### Finding a target minimum direct gap among crystals of space group P3_121

We search among 12 crystals of space group P3_121 for one with a minimum direct gap of 7.505 eV within 0.200 eV, computing one candidate after the other with HSE06@PBE in GPAW. All structures were relaxed with PBE before these calculations. Each candidate comes with a known mean atomic mass, listed below.

| candidate | mean atomic mass (u) |
|---|---|
| GaSbO4 | 43 |
| S | 32 |
| AlPO4 | 20 |
| GaBiO4 | 57 |
| GaAsO4 | 35 |
| BeBr2 | 56 |
| GaPO4 | 27 |
| AlBiO4 | 50 |
| BeCl2 | 27 |
| BeF2 | 16 |
| BeH2 | 4 |
| AlSbO4 | 35 |

To choose candidates, we use a trend from earlier results: among crystals of space group P3_121, a higher mean atomic mass mostly comes with a smaller minimum direct gap.

1. The search begins with AlBiO4 and obtains 2.843 eV.
2. The value lies below the target, so the next candidate has a lower mean atomic mass: AlPO4 at 20 u, giving 7.532 eV.

This meets the target 7.505 eV, so this crystal is the one we look for. The search ends after two runs.